We want the strain along [100] under uniaxial stress at which the volume per atom of YTaSi2O8 (I-4m2) reaches 11.254 Å³, within 0.010 Å³. SevenNet-l3i5 calculations in SevenNet 0.13.0 answer this. We restrict the search to the settings we can compute, which are -2, -1, 0, +1 and +2 %.

The first run, at +2 %, gives 11.472 Å³. Our current result is too high. Because stretching a crystal usually gives it more volume, we choose 0 % next. That run gives 11.321 Å³.

The linear estimate from the last two runs is about -0.9 %. The nearest setting we can use is -1 %. The result is 11.250 Å³. The result is within the tolerance, so no further run is needed.